## The pressure that gives Zr2HfO6 (P-3m1) a chosen density

The task is to find a pressure for Zr2HfO6 (P-3m1). At that pressure, the density should be 7.755 g/cm³, within 0.010 g/cm³. Calculations with SevenNet-l3i5 in SevenNet 0.13.0 answer this. The settings at which a calculation may be performed are restricted to 0, 2, 4 and 8 GPa.

Start at 0 GPa. The result is 7.513 g/cm³.

So far the result was too low. It is known that pressure raises the density. That pointed to 4 GPa as the next setting. The run gave 7.638 g/cm³.

A straight line through the last two runs reaches the target at about 7.7 GPa. The nearest available setting is 8 GPa. It gives 7.758 g/cm³.

This result is within the tolerance. In total the search used three runs.